The aim is to find the pressure giving Al2O3 (R-3c) a band gap of 6.04 eV, accurate to 0.02 eV. Each run is a PBEsol calculation in GPAW 26.7.0. Only the settings 0, 2, 4 and 6 GPa are available for runs.

Starting at 0 GPa, the result is 5.91 eV.

With the first run at the end of the available range and its result too low, the search can only move one way. Next is 2 GPa, which gives 6.01 eV.

The direction was right but the step too short. A run further on, at 4 GPa, gives 6.10 eV.

The search ends without a match. 2 GPa and 4 GPa are adjacent settings whose results bracket 6.04 eV, yet both fall outside the tolerance. 2 GPa comes closest, giving 6.01 eV. Interpolating linearly between them puts the target at roughly 2.7 GPa.